For AlP (zinc blende), the share of P replaced by As is varied until the volume per atom reaches 20.84 Å³ within 0.10 Å³, with each run calculated by PET-OMat-S in UPET. At settings other than 0, 25, 50, 75 and 100 %, no runs could be done.

A first run at 25 % results in 21.50 Å³. This is too high, and one run does not show which way to go, so a second run is made at 50 %. It gives 22.16 Å³.

The direction was wrong. A run on the other side, at 0 %, gives 20.89 Å³. This meets the target within the tolerance, which ended the search.

The complete set of runs, in the order in which they were made, is shown in the table below.

| share replaced (%) | volume per atom (Å³) |
|---|---|
| 25 | 21.50 |
| 50 | 22.16 |
| 0 | 20.89 |